We are looking for a crystal among 10 crystals of space group R-3 with a band gap of 3.93 eV, give or take 0.20 eV. Each candidate is calculated in turn with PBE in ABINIT.

Earlier calculations give the formation energy for each candidate:

\begin{tabular}{lr}
\hline
candidate & formation energy (eV/atom) \\
\hline
LiTaO3 & -2.6662 \\
Cs2SnH6O6 & -1.2975 \\
CaMgGe2O6 & -2.1675 \\
HfWH2O6 & -1.8850 \\
LiMo6S8 & -0.7865 \\
LiNbO3 & -2.5401 \\
Al2O3 & -2.9158 \\
AgMo6S8 & -0.6589 \\
Li6WO6 & -2.0905 \\
KSbO3 & -1.5567 \\
\hline
\end{tabular}

The choice is guided by a trend seen in earlier results for crystals of space group R-3: the ones with a higher formation energy mostly have a smaller band gap. Starting with AgMo6S8, we get 0.00 eV. That is too low. The next candidate, CaMgGe2O6, has a lower formation energy (-2.1675 eV/atom) and gives 3.86 eV. So this crystal matches within the tolerance, and the search stops here.